Our aim is a lattice parameter c of 8.40 Å for Al2Os (I4/mmm), within 0.01 Å, by choosing the share of Os replaced by Ru. We find the right setting through PET-OMAD-S calculations done with UPET 0.3.1. The settings open to us are limited to 0, 25, 50, 75 and 100 %, so only these can be considered.

The first run, at 100 %, gives 8.44 Å.

Too high at the first, end-of-range setting. That leaves settings on one side only. The next, 75 %, gives 8.40 Å. That lies close enough to the target of 8.40 Å, and the search is complete after two runs.